Which of 9 crystals of space group P-6m2 that contain phosphorus has a density of 3.798 g/cm³, within 0.060 g/cm³? To find out, I calculated the density of the candidates one at a time with r2SCAN in VASP. The table below lists the mean atomic mass of each candidate, which was known beforehand:

| candidate | mean atomic mass (u) |
|---|---|
| Be3InBi2P | 84 |
| Y4P2S3 | 57 |
| Sc2GaP3 | 42 |
| Y4AsPSe3 | 78 |
| Be3InSb2P | 59 |
| Sc2InP3 | 50 |
| Lu2BeP2S | 75 |
| Y4P2Se3 | 73 |
| Be3InAs2P | 46 |

Earlier results for crystals of space group P-6m2 that contain phosphorus show that those with a higher mean atomic mass mostly have a higher density. I used this to guide the choice of candidates. The first candidate was Be3InBi2P, for which the density came out as 6.400 g/cm³. Since this exceeds the target, I turned to a crystal with a lower mean atomic mass, namely Sc2GaP3 (42 u), and obtained 3.763 g/cm³. This is the crystal I was looking for, so the search ends here.